## Matching a wanted density in ScZnTlC2 (P-4m2) by changing the pressure

I search for the pressure that gives ScZnTlC2 (P-4m2) a density of 6.1 g/cm³, within 0.1 g/cm³. The runs use RPBE in VASP. Keep in mind that the setup allows 0, 5, 10, 15 and 20 GPa and nothing else.

The first run, at 20 GPa, gives 7.8 g/cm³. At this point the result is too high, and pressure raises the density. That points to 10 GPa, and the run there gives 7.2 g/cm³. The value moves toward the target without reaching it, so I go on to 0 GPa and get 6.1 g/cm³. That is within the tolerance, and the search stops here.